Screening crystals of two elements by transverse speed of sound

Task: pick out, from 10 crystals of two elements, one with a transverse speed of sound of 1.35 km/s (within 0.05 km/s). The transverse speed of sound comes from SevenNet-l3i5 runs in SevenNet, one crystal per run.

From earlier calculations we have the volume per atom of all candidates. The table lists them.

| candidate | volume per atom (Å³) |
|---|---|
| CoPd3 (Cu3Au type) | 14.5 |
| InP (rock salt) | 21.3 |
| Fe7Ni (Fm-3m) | 11.6 |
| CuO (rock salt) | 9.5 |
| Nb3N2 (R-3m) | 12.7 |
| InSe (rock salt) | 26.1 |
| ScN (NiAs type) | 11.8 |
| SrS (rock salt) | 27.9 |
| AlNi7 (I4/mmm) | 11.0 |
| Th3Pb2 (P4/mbm) | 32.1 |

Earlier work on crystals of two elements helps here. In those crystals, the transverse speed of sound mostly falls as the volume per atom rises. So we pick candidates accordingly. The first candidate is SrS. Its transverse speed of sound comes out at 2.72 km/s. That is too high. So we pick a crystal with a larger volume per atom: Th3Pb2, whose volume per atom is 32.1 Å³. It gives 1.36 km/s. So this crystal is the one sought. We stop here.